Searching crystals that contain silicon for one with the wanted maximum zone-centre phonon frequency without LO shift

Here is how I searched 13 crystals that contain silicon for a maximum zone-centre phonon frequency without LO shift of 321 cm⁻¹, to within 20 cm⁻¹. Each candidate was calculated separately with PBEsol in VASP 6.6.1. Here is the mean nearest-neighbour distance for each candidate, taken from earlier calculations:

| candidate | structure | mean nearest-neighbour distance (Å) |
|---|---|---|
| SiGe5 | Imm2 | 2.4170 |
| SiBPN4 | R3 | 1.4977 |
| HfWSi | half-Heusler | 2.6494 |
| NiPtSiGe | Pmm2 | 2.3574 |
| Mg2SiSe4 | spinel | 2.4203 |
| PdIrSi2 | Pmc2_1 | 2.4119 |
| Ba2SiGeO6 | Fm-3m | 2.0461 |
| HfPdSi | half-Heusler | 2.5975 |
| ZrWSi | Ima2 | 2.6106 |
| SiSn | P6_3/mmc | 2.4670 |
| HfSiSe | P4/nmm | 2.6633 |
| Si3GeC2 | Cc | 1.9776 |
| HfSi2 | Cmcm | 2.5536 |

Among crystals that contain silicon, a larger mean nearest-neighbour distance has mostly gone with a lower maximum zone-centre phonon frequency without LO shift in earlier results. I let that steer which candidate to try. The first candidate was NiPtSiGe. Its maximum zone-centre phonon frequency without LO shift is 390 cm⁻¹. That was too high. I tried SiGe5 next, with a mean nearest-neighbour distance of 2.4170 Å, which is larger, and found 386 cm⁻¹. Too high. Next I took HfSi2, whose mean nearest-neighbour distance is larger (2.5536 Å), and got 447 cm⁻¹. With HfSi2 I ended up further from the target, which the rule of thumb didn't predict. Other factors besides mean nearest-neighbour distance must matter. I kept going. To bring the value down, the next candidate is HfSiSe, with a larger mean nearest-neighbour distance of 2.6633 Å. It gives 335 cm⁻¹. That makes this the crystal I was after, matching 321 cm⁻¹ closely enough.